## Finding the pressure at which Ge5C7 (P3m1) reaches a target density

The density of Ge5C7 (P3m1) depends on the pressure. Using GFN1-xTB in tblite, we search for the setting that brings it to 5.440 g/cm³, within 0.010 g/cm³. The setup permits calculations at 0, 1, 2 and 4 GPa, and no other values can be chosen.

The run at 1 GPa serves as a starting point and gives 5.388 g/cm³. The value obtained so far is too low. Since pressure raises the density, the next run uses 2 GPa, which gives 5.445 g/cm³. This result lies within the tolerance of the target, and the search ends here. Exactly 5.440 g/cm³ would be expected at about 1.91 GPa, by interpolation between the runs.